**Target density for SiO2 (I-42d) and the pressure that yields it**

Question: at which pressure does the density of SiO2 (I-42d) reach 2.812 g/cm³, within 0.030 g/cm³? Calculations with r2SCAN in GPAW answer it. Runs are available only at 0, 2, 4 and 8 GPa.

First run: 0 GPa, giving 2.235 g/cm³. Current value: too low. It is known that pressure raises the density. That points to 2 GPa, which gives 2.405 g/cm³. By a straight line through the last two results, the target lies near 6.8 GPa. So the next run is at 8 GPa. It gives 2.828 g/cm³. This meets the target of 2.812 g/cm³. No further runs.